The aim of this series is to determine at which pressure the volume per atom of Gd2WSiO8 (I-4) reaches 11.760 Å³, within 0.030 Å³. Calculations with SevenNet-0+D3(BJ) in SevenNet 0.13.0 are used to answer this. Calculations can be carried out only at the following settings: 0, 2, 4 and 8 GPa.

The initial run was made at 0 GPa and produced 12.080 Å³. The value obtained so far is too high. Since pressure lowers the volume per atom, the next run was made at 2 GPa, which gives 11.915 Å³. A linear estimate from the last two results places the target at about 3.9 GPa. The run was made at 4 GPa, the closest setting available, and yielded 11.762 Å³. With 11.762 Å³ at 4 GPa, the target has been met, after three runs.